## A hunt through crystals of space group I-42m for a target band gap

We are looking for a crystal with a band gap of 2.215 eV, within 0.090 eV, among 11 crystals of space group I-42m. The band gap of each candidate is calculated with TPSS in VASP, one by one. The structures themselves were not relaxed in these calculations. That step had been done earlier with r2SCAN.

To guide the search, the mean atomic mass of each candidate is listed below:

| candidate | mean atomic mass (u) |
|---|---|
| KLaSn2O6 | 51.1 |
| CdAu2SnS4 | 94.2 |
| KLaZr2O6 | 45.6 |
| ZnGa2SnN4 | 47.4 |
| MgAg2SnS4 | 60.9 |
| ZnGa2GeN4 | 41.7 |
| MgAg2SnTe4 | 108.6 |
| Cu3SbS4 | 55.1 |
| MgAg2SnSe4 | 84.3 |
| SrCaTi2O6 | 31.9 |
| Mo3P | 79.7 |

For crystals of space group I-42m, earlier results show that mean atomic mass and band gap tend to move in opposite directions: a higher mean atomic mass mostly means a smaller band gap. We use this to pick the next candidate.

1. The first candidate is ZnGa2GeN4, with a band gap of 1.652 eV.
2. That is too low, so the next pick has a lower mean atomic mass: SrCaTi2O6, at 31.9 u. It gives 2.273 eV.

That settles it: this crystal is the one we were after.